### Searching crystals of space group C222 that contain silicon for a crystal of given longitudinal speed of sound

Among 12 crystals of space group C222 that contain silicon, find one with a longitudinal speed of sound of 9.0 km/s (tolerance 0.1 km/s). Calculations: PBEsol in the unnamed code, one candidate per run.

The mean atomic mass is already known for each candidate:

| candidate | mean atomic mass (u) |
|---|---|
| NbV2Si6 | 40.4 |
| W2MoSi6 | 70.2 |
| TiV2Si6 | 35.4 |
| NbW2Si6 | 69.9 |
| Ti2NbSi4Ge2 | 49.6 |
| Ti2TaSi6 | 49.5 |
| Ti2TaSi4Ge2 | 59.4 |
| WMo2Si6 | 60.5 |
| Ti2MoSi4Ge2 | 49.9 |
| TiTa2Si6 | 64.3 |
| NbMo2Si6 | 50.4 |
| Ti2VSi4Ge2 | 44.9 |

The choice uses a trend from earlier results for crystals of space group C222 that contain silicon: where the mean atomic mass is higher, the longitudinal speed of sound is mostly lower. First candidate Ti2VSi4Ge2, result 7.8 km/s. Too low. A lower mean atomic mass should help, so the next candidate is TiV2Si6, with a mean atomic mass of 35.4 u. It gives 9.0 km/s. So this one matches 9.0 km/s, and the search ends here.